The pressure required for a chosen lattice parameter a in AlP (zinc blende)

At which pressure does the lattice parameter a of AlP (zinc blende) come to 5.36 Å, to within 0.01 Å? We answer this question with PBEsol calculations in Quantum ESPRESSO 7.5. The search is restricted to the settings at which runs can be performed, namely 0, 1.5, 3 and 6 GPa.

We begin at 0 GPa, which yields 5.47 Å. As the value found so far is too high and pressure usually shortens the lattice parameters, the search continues with 3 GPa. The result at this setting is 5.41 Å. Drawing a straight line through the two most recent points, we expect the target at roughly 5.5 GPa. The closest setting we can use is 6 GPa. It gives 5.36 Å. The result therefore meets the target within the tolerance. In total, three runs were needed.